**Finding the thickness of a film with (010) faces at which ScAlN2 (Pna2_1) reaches a target minimum direct gap**

The question addressed here is the thickness of a film with (010) faces needed for the minimum direct gap of ScAlN2 (Pna2_1) to reach 3.68 eV within 0.02 eV. It is answered by HSE06 calculations run in VASP. Structural relaxation preceded these calculations and was performed with r2SCAN. Calculations are available only at 3.4, 6.8, 10.3 and 13.7 Å.

At 10.3 Å, the starting point, the value is 3.63 eV. Since the result is too low and its dependence on the setting is not yet known, a second run follows at 13.7 Å. It yields 3.67 eV. This lies within the tolerance, and the search ends after two runs.